**A target mean nearest-neighbour distance among crystals that contain germanium**

The target is a mean nearest-neighbour distance of 2.058 Å, with a tolerance of 0.030 Å. We compute candidates from 9 crystals that contain germanium one after the other, using PBEsol in VASP 6.6.1.

For each candidate we already know the mean atomic mass, given below:

| candidate | mean atomic mass (u) |
|---|---|
| Ge5C3 (Pm) | 50 |
| CuAgPdGe (F-43m) | 88 |
| TiPdGe (P4/nmm) | 76 |
| Zr4Ni4Si3Ge (Pm) | 63 |
| ZrHfGeSnO8 (Pmmm) | 49 |
| NiPtGe2 (P4mm) | 100 |
| Ba3GeTe4 (Pm-3m) | 124 |
| Mg2GeSn5O8 (Pm) | 53 |
| ZnCd2CuGe2O8 (Pm) | 45 |

The choice follows a trend seen in earlier results for crystals that contain germanium. Those with a higher mean atomic mass mostly also have a larger mean nearest-neighbour distance.

1. The first candidate is ZrHfGeSnO8, and its mean nearest-neighbour distance comes out as 2.010 Å.
2. To raise the result, we pick Mg2GeSn5O8, whose mean atomic mass is higher at 53 u. The calculation gives 2.072 Å.

The result lies within the tolerance. We take this crystal as the answer and end the search.